# Finding a crystal with a given minimum direct gap among crystals that contain hydrogen

Of 10 crystals that contain hydrogen, one was sought with a minimum direct gap of 2.505 eV, within 0.100 eV. The minimum direct gap was calculated candidate by candidate, using HSE06 in VASP 6.6.1. Geometry: relaxed with PBE prior to the calculations recorded here.

The mean atomic mass of each candidate was already known:

| candidate | structure | mean atomic mass (u) |
|---|---|---|
| BaTiH2Se2 | Pmm2 | 58 |
| BaTiTe2H2 | Pmm2 | 74 |
| CsAlH4 | Pnma | 27 |
| NaCuH2Se2 | Pccm | 41 |
| LiCuH2 | I-42d | 18 |
| NaHO | P4/nmm | 13 |
| SrGaSnH | P3m1 | 69 |
| NaHO | Cmcm | 13 |
| Sr2H3I | P-3m1 | 51 |
| NaCuTe2H2 | Pccm | 57 |

The next candidate was chosen using earlier results for crystals that contain hydrogen, in which a higher mean atomic mass mostly came with a smaller minimum direct gap.

The search began with BaTiH2Se2. Result: 1.186 eV. Result too low. Moved to a lower mean atomic mass with NaCuH2Se2 (41 u): 2.449 eV. Its result lay within the tolerance, so this was the crystal looked for. The search ended after two runs.